Adjusting biaxial strain in the (100) plane to reach a target volume per atom in MnFePt6 (P4/mmm)

At which biaxial strain in the (100) plane does the volume per atom of MnFePt6 (P4/mmm) reach 15.010 Å³, within 0.005 Å³? We answer this with calculations using CHGNet 0.3.0 in the chgnet package. The available settings are 0, +0.5, +1 and +1.5 %. Values between them cannot be run.

At 0 %, the first run gives 14.987 Å³. The next run uses +0.5 % and gives 15.010 Å³. This choice follows from two facts: the value so far is too low, and stretching a crystal usually gives it more volume. This lies within the tolerance around the target, and the search is complete after two runs.